## Determination of the biaxial strain in the (0001) plane at which Al2GaInO6 (R3) attains a prescribed density

For Al2GaInO6 (R3), the biaxial strain in the (0001) plane is sought at which the density amounts to 5.478 g/cm³, with a tolerance of 0.006 g/cm³. Calculations with PBE in VASP serve to find it. The settings open to calculation are restricted to -0.5, 0, +0.5 and +1 %.

A value of 5.549 g/cm³ results from the first run, at 0 %. Because the current result is too high and stretching a crystal usually lowers its density, the search proceeds to +1 %. The value found there is 5.474 g/cm³. With this result the target of 5.478 g/cm³ is reached within the tolerance, and the search is ended. Interpolation between the runs places the exact value of 5.478 g/cm³ at about +0.947 %.